The target is an in-plane stress of 0.826 GPa for ZnS (zinc blende), with a tolerance of 0.200 GPa. The setting varied is biaxial strain in the (111) plane. Each run is a PBEsol calculation in GPAW. No setting other than -1, -0.5, +0.5 and +1 % is open for a run.

The first calculation is done at +1 %. It gives 1.565 GPa.

The value so far is too high. It is known that more stretching needs more tensile stress. The next setting is therefore +0.5 %. It gives 0.794 GPa.

That is within the allowed distance from 0.826 GPa. The search is complete.

The setting for exactly 0.826 GPa is about +0.521 %, by interpolation between runs.